## Finding the biaxial strain in the (100) plane at which PtS (P4_2/mmc) reaches a set density

The task is to find the biaxial strain in the (100) plane at which PtS (P4_2/mmc) has a density of 10.207 g/cm³, within 0.008 g/cm³. The runs use PET-OMAD-S in UPET. At settings other than 0, +0.5, +1 and +1.5 %, no runs are possible.

To begin, 0 % is tried, giving 10.309 g/cm³. Next step: +0.5 %, chosen because the value is too high and stretching a crystal usually lowers its density. This run gives 10.259 g/cm³. Drawing a straight line through the last two results puts the target at about +1.02 %, so +1 % is run next and gives 10.209 g/cm³. This is within the tolerance, so the search ends here.

The table below collects every run from the steps above, in the order they were carried out.

```
strain (%)  density (g/cm³)
0                    10.309
0.5                  10.259
1                    10.209
```